Worked example: which biaxial strain in the (001) plane yields the wanted volume per atom for BaSrTiNbO6 (P4mm)

We want the biaxial strain in the (001) plane at which BaSrTiNbO6 (P4mm) has a volume per atom of 12.37 Å³. A deviation of up to 0.04 Å³ is acceptable. The calculations use PBEsol in VASP 6.6.1. Runs are possible only at the settings -2.4, -1.2, 0, +1.2 and +2.4 %.

Step 1: run at 0 %. The value is 12.79 Å³. Physics helps here: stretching a crystal usually gives it more volume. The current value is too high. So we move to −2.4 %. Its result is 12.37 Å³. This lies within the tolerance, so we are done.